# Dependence of the lattice parameter b of Al5As4P (Imm2) on share of As replaced by Sb

Target: a lattice parameter b of 21.3480 Å ± 0.0700 Å for Al5As4P (Imm2). Parameter varied: share of As replaced by Sb. Method: WC, SIESTA. The protocol allows calculations at 0, 25, 50, 75 and 100 % and at no intermediate or further settings.

Starting at 75 %, the calculation yields 20.9983 Å. Too low. To learn which direction raises it, the next run is at 100 %, which gives 21.3817 Å. The result agrees with the target of 21.3480 Å to within the tolerance, so the search is complete after two runs.